## Finding a crystal with a set density among crystals that contain tellurium

This search covers 13 crystals that contain tellurium. The target is a density of 5.66 g/cm³, with a tolerance of 0.10 g/cm³, and I calculate the candidates singly with rVV10 in the unnamed code. Here is the mean atomic mass of every candidate, known in advance.

| candidate | structure | mean atomic mass (u) |
|---|---|---|
| Mo2TeS3 | P3m1 | 69.3 |
| Ga4Te5Se | Cm | 99.6 |
| HfTiTe2Se2 | P3m1 | 106.6 |
| Ta2W2TeSe4S3 | P3m1 | 105.8 |
| NbTe | P-3m1 | 110.3 |
| GaGeSbTe4 | R3m | 110.6 |
| In8TeSe6S | P3m1 | 97.0 |
| Sn2Te | P2_1/m | 121.7 |
| Ni2Pb2Te5 | P-3m1 | 130.0 |
| W4TeSe7 | Cm | 118.0 |
| TaTeS | P-6m2 | 113.5 |
| Ga2GeBi2Te7 | P-3m1 | 126.9 |
| W2MoTe6 | P3m1 | 136.6 |

Earlier results for crystals that contain tellurium indicate that the density tends to be higher when the mean atomic mass is higher, so I chose candidates with this in mind. First I calculated W2MoTe6, and the density is 8.48 g/cm³. Since the result is too high, I moved to Ga4Te5Se, whose mean atomic mass is lower at 99.6 u. The result is 5.74 g/cm³. This crystal is the one that matches the target of 5.66 g/cm³, so the search is complete.